Which of these 12 crystals that contain lutetium reaches a band gap of 0.5 eV, within 0.1 eV? We find out by running PBEsol in the unnamed code on one candidate after another. Here is the formation energy for each candidate, taken from earlier calculations.

```
candidate            formation energy (eV/atom)
LaLuO3 (Pnma)                             -3.54
Lu2Zn17 (R-3m)                            -0.21
LuMn2 (cubic Laves)                       -0.02
KLuMgH6 (P3m1)                            -0.24
LuNbS4 (I4_1/a)                           -1.21
Lu4SO5 (C2)                               -3.24
LuScZr2O7 (Imma)                          -3.39
LuRu3Si2 (P6/mmm)                         -0.63
LuInSi2O7 (C2)                            -2.79
LuWO4 (Cmmm)                              -2.65
LaLuY2O6 (I-42m)                          -3.23
LuMg2TaO6 (P4/mmm)                        -2.39
```

Earlier results give a guide for crystals that contain lutetium: when the formation energy is higher, the band gap is mostly smaller.

The first candidate, Lu2Zn17, comes out at 0.0 eV. Too low, so we move to a lower formation energy and try LuRu3Si2 (-0.63 eV/atom), which gives 0.0 eV. Below the target, so we choose LuNbS4, whose formation energy of -1.21 eV/atom is lower, and obtain 0.5 eV. Close enough to 0.5 eV. This crystal is the one we were after.